Calculations with r2SCAN in VASP are used to find which of 12 crystals that contain indium has an elastic constant C13 of 88 GPa, within 3 GPa. They are made for one candidate at a time.

Earlier calculations give the mean nearest-neighbour distance of every candidate. These values are collected in the following table.

```
candidate   structure  mean nearest-neighbour distance (Å)
Al2GaInP4       P-4m2                                 2.39
In2CdSiAs4      I-42m                                 2.47
GaIn2AsP2       I-4m2                                 2.49
Ga2InN3          P3m1                                 1.97
AlIn2Bi3         P3m1                                 2.84
In2CdS4           I-4                                 2.49
GaInCu2O4       P-3m1                                 1.91
InBP2             R3m                                 2.13
YSc2InN4         R-3m                                 2.30
In2BAsP2        I-4m2                                 2.35
ScInN2         P4/mmm                                 2.29
In3P2N           P3m1                                 2.36
```

Among crystals that contain indium, a larger mean nearest-neighbour distance has mostly gone together with a lower elastic constant C13 in earlier results, and the search makes use of this. We begin with In2BAsP2 and obtain 61 GPa. Too low. Following the rule of thumb, we choose InBP2, whose mean nearest-neighbour distance of 2.13 Å is smaller, and find 50 GPa. Against expectation, InBP2 ends up further from the target. The mean nearest-neighbour distance is a guide, not a law, and the search continues. To bring the value up, we move to a smaller mean nearest-neighbour distance and take GaInCu2O4, at 1.91 Å. The calculation gives 111 GPa. Joining the last two results by a straight line, we expect the target at a mean nearest-neighbour distance of about 1.99 Å. Among those left, Ga2InN3 (1.97 Å) is nearest and gives 90 GPa. The calculation for Ga2InN3 gives 90 GPa, which meets the target. In all, four runs were needed.